Finding the share of In replaced by Al that gives In4SbAs2P (Cmmm) its target lattice parameter a

This part of the work searches over share of In replaced by Al for In4SbAs2P (Cmmm) until its lattice parameter a matches 8.423 Å to within 0.020 Å, using PET-OMat-S calculations in UPET. The available settings are 0, 25, 50, 75 and 100 %, and nothing in between can be run.

First up is the run at 50 %, which gives 8.103 Å.

Since the value is too low and one run can't show the direction, we checked 75 % as well, which gives 8.024 Å.

Since the last step went the wrong way, the next run is at 25 %, on the other side. It comes out at 8.358 Å.

Right direction, not far enough yet. Going on to 0 %, we get 8.410 Å.

This meets the target of 8.423 Å within the tolerance, and the search is finished.